The task is to find the share of Si replaced by Ge that brings the lattice parameter c of Si (I4/mmm) to 3.8879 Å. A deviation of up to 0.0090 Å is accepted. We use PBEsol in GPAW. Only the settings 0, 25, 62.5, 87.5 and 100 % are available for runs.

At 100 %, the first run yields 4.0169 Å. The search started from an extreme setting. That run gave a value that was too high. All remaining settings therefore lie on one side. The next choice was 87.5 %, which gave 3.9966 Å.

A straight line through the last two runs reaches the target at about 21 %. The nearest available setting is 25 %. It gives 3.8855 Å. This is close enough to the target of 3.8879 Å. The search stops here.